Target: strain normal to the plane of Al5Ir (R-3c) equal to -1.9 % ± 0.2 %, varying the biaxial strain in the (0001) plane. Method: PET-OMat-S, run in UPET. Only the settings -1.6, -0.8, +0.8 and +1.6 % can be computed.

The search begins at +0.8 %, where the value obtained is -1.0 %.

It is known that a crystal that is stretched in a plane usually gets thinner across it. With the present value too high, the next run uses +1.6 % and gives -1.9 %.

The deviation from -1.9 % is within the tolerance. The search is complete after two runs.